The task is to find the shear strain between [110] and [001] at which SrTiO3 (cubic perovskite) has a minimum direct gap of 2.067 eV, to within 0.005 eV. Calculations with LDA (VWN), performed in FLEUR MaX-R8.1, provide the answer. Structural relaxation was carried out beforehand, with PBEsol. Only the settings 0, +0.75, +1.5 and +2.25 % can be used in the calculations.

We begin at 0 % and obtain 2.135 eV. An initial value above the target, obtained at the limit of the range, left settings on only one side to try. Next was +1.5 %: 2.070 eV. This result lies within the tolerance of the target, and the search ends here.